The question was at which pressure the lattice parameter a of Si2Ge3Sn3 (P3m1) would be 4.1793 Å, with a tolerance of 0.0070 Å. It was answered by runs with PBE in VASP 6.6.1. Only the settings 0, 1.5, 3 and 6 GPa were open to calculation.

The run at 0 GPa came first and gave 4.2224 Å.

3 GPa was tried next and gave 4.1467 Å. It had been chosen because the value was too high and because pressure usually shortens the lattice parameters.

The straight line through the two most recent results crossed the target near 1.7 GPa. At 1.5 GPa, the nearest available setting, the result was 4.1813 Å.

With this value inside the tolerance, the search was complete after three runs.